Using VASP 6.6.1 with PBE, we determined which strain along [0001] under uniaxial stress brings the mean nearest-neighbour distance of Sn4SeS7 (R3m) to 2.619 Å, allowing a deviation of 0.001 Å. Runs are available at -2, -1, 0, +1 and +2 % and at no other settings.

A calculation at 0 % gives a value of 2.612 Å. The value obtained so far is too low. Since stretching a crystal usually moves its atoms apart, the next run was made at +2 %, which gives 2.619 Å. As this falls within the tolerance, the search stops, having taken two runs in total.